At which pressure does Ba2SiO4 (Pnma) attain a lattice parameter a of 7.359 Å, to within 0.005 Å? This was determined from PBEsol calculations performed with the unnamed code. Calculations are available only at the following settings: 0, 1.5, 3 and 6 GPa.

We began at 0 GPa, which yields 7.458 Å.

Because pressure usually shortens the lattice parameters, a value that is too high indicates on which side the target lies. The next run was therefore made at 3 GPa and yielded 7.405 Å.

A straight line through the last two runs reaches the target at about 5.6 GPa. The nearest available setting, 6 GPa, gives 7.361 Å.

This lies within the tolerance of the target value, and the search therefore stops here.

The following table gathers the runs described above, arranged in the order in which they were made.

\begin{tabular}{lr}
\hline
pressure (GPa) & a (Å) \\
\hline
0 & 7.458 \\
3 & 7.405 \\
6 & 7.361 \\
\hline
\end{tabular}